For WC (WC type), we seek the share of W replaced by Mo that yields a volume per atom of 10.39 Å³ to within 0.01 Å³, by means of optB86b-vdW calculations in VASP. The search is restricted to the discrete settings 0, 33.3, 66.7 and 100 %.

At 0 %, the first run returns 10.47 Å³.

The starting setting lay at the end of the available range and produced a value that was too high. Only settings on one side are thus admissible, and 66.7 %, tested next, gives 10.39 Å³. The result agrees with 10.39 Å³ to within the tolerance, so the search ends here, after two runs in total.